Adjusting pressure to reach a chosen lattice parameter c in LiLaTi2O6 (I-42m)

Aim of this series: the pressure giving LiLaTi2O6 (I-42m) a lattice parameter c of 7.826 Å within 0.003 Å, found from runs with RPBE in SIESTA. The runs were limited to 0, 1.5, 3 and 4.5 GPa. No other settings were possible.

The series began at 0 GPa, with a result of 7.863 Å. The value so far was too high. Since pressure usually shortens the lattice parameters, the next run used 1.5 GPa, on the side this pointed to, and gave 7.845 Å.

The last two results, joined by a straight line, put the target near 3.1 GPa. The next run was at 3 GPa, the closest available, and gave 7.828 Å. Target reached at 3 GPa with 7.828 Å, after three runs.